At what biaxial strain in the (001) plane does the volume per atom of SiC (Imm2) come to 10.533 Å³, within 0.030 Å³? Calculations with PBE in Quantum ESPRESSO 7.5 will settle this. It is worth stating the constraint explicitly: the only settings available for runs are -4.5, -3, -1.5 and 0 %.

We begin at 0 % and obtain 11.000 Å³.

The value so far is too high. Since stretching a crystal usually gives it more volume, the next setting should lie on the side this indicates, and so we take -3 %, which gives 10.534 Å³.

The result is close enough to the target of 10.533 Å³, and no further runs are needed.